This search looks for the biaxial strain in the (001) plane at which the mean nearest-neighbour distance of Ni7Pd (Pmmm) comes to 2.4918 Å, within 0.0009 Å. Each run uses MEAM in LAMMPS 22 Jul 2025. Only the values -0.75, 0, +0.75 and +1.5 % can be sampled in the calculations.

A first run at 0 % yields 2.4845 Å. The result is below the target. A single run cannot show the direction, so the next run is at +1.5 %. It gives 2.4734 Å. From a straight line through the last two points, the target lies at about -0.99 %. The run at -0.75 % gives 2.4914 Å. This value is close enough to the target. The search is complete after three runs.